**Finding the pressure that gives LuTiSeO6 (P312) its wanted lattice parameter c**

For LuTiSeO6 (P312), we search for the pressure that yields a lattice parameter c of 4.5677 Å within 0.0090 Å, running PBE calculations in VASP 6.6.1. Runs are available at 0, 4, 8 and 12 GPa and at no other settings.

We begin at 0 GPa and obtain 4.7590 Å. The current result is too high, and pressure usually shortens the lattice parameters. The next run therefore uses 4 GPa and yields 4.6916 Å.

The linear estimate from the last two runs points to about 11.4 GPa. We run the nearest available setting, 12 GPa, and obtain 4.5731 Å. This meets the target of 4.5677 Å within the tolerance, so no further runs are needed.